The task was to find the pressure at which the width of the top valence band of GaS (P6_3/mmc) reached 2.17 eV, within 0.03 eV. This was determined with r2SCAN+rVV10 calculations in the unnamed code. The available runs covered -1, 0, 0.9, 2.1, 4.5, 9 and 22.5 GPa, and nothing in between or beyond.

The first run, at 0 GPa, gave 2.08 eV. Too low. A further run at 4.5 GPa was made to establish the direction and returned 2.37 eV.

A straight line through the last two runs reached the target at about 1.40 GPa. The nearest available setting was 0.9 GPa, which gave 2.16 eV. This was within the tolerance, and the search ended after three runs.